Ni2AsBr (P-6m2): lattice parameter a against pressure

Question: at which pressure does the lattice parameter a of Ni2AsBr (P-6m2) reach 3.522 Å, within 0.002 Å? We answer this with PBEsol calculations in VASP 6.6.1. Runs can be done at 0, 5, 10 and 15 GPa and nowhere else. Any answer has to come from one of these settings.

At 0 GPa, the first calculation gives 3.546 Å. The search stands at a value that is too high. It is known that pressure usually shortens the lattice parameters. Following that, the next setting is 5 GPa. It gives 3.523 Å. That is close enough to 3.522 Å. We stop after two runs.